### Searching among crystals with the wurtzite structure for a crystal with a chosen maximum zone-centre phonon frequency without LO shift

Target for this search: a maximum zone-centre phonon frequency without LO shift of 275.0 cm⁻¹, within 20.0 cm⁻¹, among 10 crystals with the wurtzite structure. Candidates are calculated in turn with PBE+D3 in GPAW. The table gives the known mean atomic mass of every candidate.

| candidate | mean atomic mass (u) |
|---|---|
| ZnTe | 96.49 |
| GaN | 41.87 |
| ZnS | 48.72 |
| InSb | 118.29 |
| InAs | 94.87 |
| InN | 64.41 |
| AlAs | 50.95 |
| LiCl | 21.20 |
| GaAs | 72.32 |
| CuCl | 49.50 |

Guiding the choice is a rule from earlier results for crystals with the wurtzite structure: as mean atomic mass rises, maximum zone-centre phonon frequency without LO shift mostly falls.

For the first candidate, ZnS, the maximum zone-centre phonon frequency without LO shift comes out at 341.5 cm⁻¹.

Since the result is above the target, InN is chosen next for its higher mean atomic mass of 64.41 u. Its result is 558.1 cm⁻¹.

Contrary to the rule of thumb, the value for InN lies further off, so mean atomic mass does not settle everything. The search goes on from here. Since the result is above the target, InSb is chosen next for its higher mean atomic mass of 118.29 u. Its result is 173.1 cm⁻¹.

Joining the last two results by a straight line gives a mean atomic mass of about 104.03 u. ZnTe, with 96.49 u, is nearest among those left and yields 181.0 cm⁻¹.

Too low. Next is GaAs, whose mean atomic mass of 72.32 u is lower, with a result of 263.9 cm⁻¹.

Here the result is within the tolerance around the target 275.0 cm⁻¹, so this is the crystal sought.